We look for the share of As replaced by P at which the volume per atom of InAs (zinc blende) equals 25.4 Å³, allowing a tolerance of 0.1 Å³. The answer comes from calculations with PET-OMAD-S in UPET. Keep in mind that runs exist only for 0, 25, 50, 75 and 100 %, so the answer must be one of these settings.

At 50 %, the starting point, the result is 26.8 Å³. That lies too high. To learn which way the value moves, a second run is made at 0 %. It gives 28.3 Å³.

A linear estimate from the last two results puts the target near 97 %. We run the closest available setting, 100 %, and obtain 25.4 Å³. This is within the tolerance, so the search ends here.